For Si3SnC4 (P3m1), we seek the biaxial strain in the (0001) plane that yields a maximum zone-centre phonon frequency without LO shift of 869.61 cm⁻¹ to within 1.00 cm⁻¹, by means of PBE calculations in VASP. The settings considered here are limited to 0, +0.75, +1.5 and +2.25 %.

An initial run at 0 % yields 877.15 cm⁻¹.

The starting setting lay at the end of the available range and produced a value that was too high. Only settings on one side are thus admissible, and +0.75 %, tested next, gives 869.83 cm⁻¹.

The target is reproduced within the tolerance, and the search terminates at this point.